The search covers 14 crystals with the rock-salt structure. Sought: a shear modulus of 19.0 GPa within 4.0 GPa, calculated with PBE in SIESTA 5.4.2, one candidate per run. Mean nearest-neighbour distance of each candidate, from earlier calculations:

| candidate | mean nearest-neighbour distance (Å) |
|---|---|
| GeS | 2.738 |
| BaTe | 3.531 |
| KF | 2.706 |
| YN | 2.455 |
| NaF | 2.360 |
| PbS | 3.020 |
| MoC | 2.187 |
| CsF | 3.033 |
| SnSe | 3.050 |
| SrSe | 3.157 |
| LaP | 3.032 |
| GeTe | 3.032 |
| PbSe | 3.129 |
| TiP | 2.500 |

The choice of candidate relies on earlier results for crystals with the rock-salt structure, in which a larger mean nearest-neighbour distance mostly came with a lower shear modulus. First run on MoC: 160.0 GPa. Since the value is above the target, BaTe follows, with its larger mean nearest-neighbour distance of 3.531 Å. It gives 17.6 GPa. This crystal meets the target within tolerance, found after two runs. End of search.